We look for a crystal among 8 crystals that contain barium whose effective electron mass is 0.516 mₑ, to within 0.010 mₑ. Each candidate is calculated in turn with vdW-DF-cx, using SIESTA 5.4.2. The crystal structures used here had been relaxed beforehand with PBE.

For each candidate, the band gap is already known from previous calculations. The values are:

\begin{tabular}{lrr}
\hline
candidate & structure & band gap (eV) \\
\hline
Ba2SrHf3O9 & Cmmm & 3.52 \\
Ba2SrZr3O9 & Amm2 & 3.10 \\
Ba3MgZn2B3O9F3 & R3 & 3.90 \\
Ba3Mg2ZnB3O9F3 & R3 & 4.06 \\
BaCaHf2O6 & P4/mmm & 3.52 \\
Ba2SrTi3O9 & Amm2 & 2.20 \\
Ba3Nb2ZnO9 & P-3m1 & 2.80 \\
Ba2ZrTiO6 & Pmm2 & 2.30 \\
\hline
\end{tabular}

Among crystals that contain barium, a larger band gap has mostly gone together with a smaller effective electron mass in earlier results. The search uses this as a guide.

For Ba2ZrTiO6, the first crystal calculated, the result is 0.695 mₑ. To bring the value down, we go to a larger band gap. The candidate Ba2SrZr3O9, at 3.10 eV, gives 0.509 mₑ. It matches the target of 0.516 mₑ within the tolerance, and the search stops after two runs.